The workflow calculates the Young's modulus of 11 crystals of space group P31m, one at a time. It stops when a result lies within 9 GPa of 77 GPa. The calculations use PET-MAD-S 1.6 in UPET 0.3.1.

Earlier calculations give the mean nearest-neighbour distance for every candidate. They are listed below.

| candidate | mean nearest-neighbour distance (Å) |
|---|---|
| Si2SnC | 2.007 |
| Zn3Hg3Te5Se | 2.650 |
| Al3Ga2InP6 | 2.380 |
| Ga6As5N | 2.244 |
| Al5GaAs6 | 2.457 |
| Al5GaN6 | 1.893 |
| Al5GaP6 | 2.368 |
| Al2InB3N6 | 1.665 |
| Zr3Hf3C5N | 2.312 |
| Ta2NbV3N6 | 1.916 |
| GaB5P6 | 2.000 |

The choice of candidates is guided by earlier results for crystals of space group P31m. In these, the Young's modulus is mostly lower when the mean nearest-neighbour distance is larger.

The first candidate is Al2InB3N6. Its Young's modulus comes out as 215 GPa.

The value exceeds the target. A crystal with a larger mean nearest-neighbour distance is chosen next: Si2SnC, at 2.007 Å. It gives 173 GPa.

This result is too high. The next candidate therefore has a larger mean nearest-neighbour distance. It is Al5GaP6, with a mean nearest-neighbour distance of 2.368 Å. Its result is 121 GPa.

The value is too high. Al5GaAs6 is calculated next, because its mean nearest-neighbour distance of 2.457 Å is larger. The result is 100 GPa.

The linear estimate through the last two points is a mean nearest-neighbour distance of about 2.554 Å. No remaining candidate matches it exactly. Zn3Hg3Te5Se is nearest, at 2.650 Å, and gives 43 GPa.

The search is complete, and it did not find the wanted crystal. Its mean nearest-neighbour distance should fall between 2.457 Å and 2.650 Å, given the results and the rule used to choose candidates. No remaining candidate falls there. The closest result, 100 GPa, belongs to Al5GaAs6. This took five runs in all.